Finding the biaxial strain in the (0001) plane that gives V4AlC3 (P6_3/mmc) a chosen density of states near the Fermi level

The question: at which biaxial strain in the (0001) plane does the density of states near the Fermi level of V4AlC3 (P6_3/mmc) reach 0.51 states/eV per atom, within 0.01 states/eV per atom? Calculations with PBE in VASP answer it. Only the settings 0, +1.5, +3 and +4.5 % are open to us.

The starting point is 0 %. There the value is 0.42 states/eV per atom.

The search starts at the edge of the range of settings. That first value is already too low. So every remaining candidate lies on one side. Next comes +1.5 %. The result is 0.45 states/eV per atom.

Fitting a straight line to the last two runs gives about +4.5 %. So the next run is at +4.5 %. It gives 0.57 states/eV per atom.

The last two runs define a straight line. That line hits the target at roughly +3.0 %. The run at +3 %, the nearest setting, gives 0.51 states/eV per atom.

This meets the target within the tolerance. The search took four runs.